We want to know at which share of Sb replaced by As the lattice parameter a of SiSb2O7 (P6_3/m) comes to 4.90 Å, allowing a deviation of 0.01 Å. Calculations with r2SCAN in VASP give the answer. Keep in mind that the settings are fixed in advance. Only 0, 25, 50, 75 and 100 % can be used.

The search begins with a run at 25 %, which gives 5.00 Å.

That is too high. To find out which way to move, a second run at 0 % is needed. It gives 5.05 Å.

A straight line through the last two runs reaches the target at about 75 %. The nearest available setting is 75 %, which gives 4.90 Å.

That is close enough to 4.90 Å, and no further runs are needed.